Which biaxial strain in the (001) plane gives Fe3Co7 (Amm2) a density of 9.00 g/cm³? A result within 0.02 g/cm³ counts as a hit. Runs are made with SevenNet-0 in SevenNet 0.13.0. The runs are limited to -2, -1, 0, +1 and +2 %.

At +1 %, the first run gives 8.67 g/cm³. The result so far is too low. We know that stretching a crystal usually lowers its density. So the next run uses 0 %. It gives 8.77 g/cm³.

By a straight line through the last two points, the target lies at about -2.3 %. We run at -2 %, the nearest setting. This gives 8.99 g/cm³. This result matches 9.00 g/cm³ within the tolerance. So the search is complete.

All runs just described are gathered in the table below. Read it from top to bottom to follow the order of the work.

| strain (%) | density (g/cm³) |
|---|---|
| 1 | 8.67 |
| 0 | 8.77 |
| -2 | 8.99 |